Tuning the density of AlAuO2 (P6_3/mmc) by biaxial strain in the (0001) plane

Question: at which biaxial strain in the (0001) plane does the density of AlAuO2 (P6_3/mmc) come to 9.515 g/cm³, within 0.020 g/cm³? I answer it with PBEsol calculations in VASP. My choice is limited to -1, -0.5, 0, +0.5 and +1 %.

At 0 % the result is 9.601 g/cm³.

Current result: too high. Because stretching a crystal usually lowers its density, the next setting is +0.5 %. It gives 9.525 g/cm³. This result is within the tolerance, so no further runs are needed.